The aim is to find the strain along [0001] under uniaxial stress at which the Fermi velocity of TiWCN (P3m1) equals 2.447 ×10⁵ m/s, within a tolerance of 0.005 ×10⁵ m/s. The calculations use PBEsol in Quantum ESPRESSO. The set of settings at which calculations were possible is limited to -3, -2, -1 and 0 %.

The search begins at 0 %, where the value obtained is 2.353 ×10⁵ m/s. A value that is too low at an extreme setting leaves only one direction open. Accordingly, −1 % was examined next, and it gave 2.362 ×10⁵ m/s. The change was in the right direction but insufficient. Continuing in the same direction, a calculation at −3 % gives 2.444 ×10⁵ m/s. This lies within the tolerance around the target of 2.447 ×10⁵ m/s, and the search ends after three runs.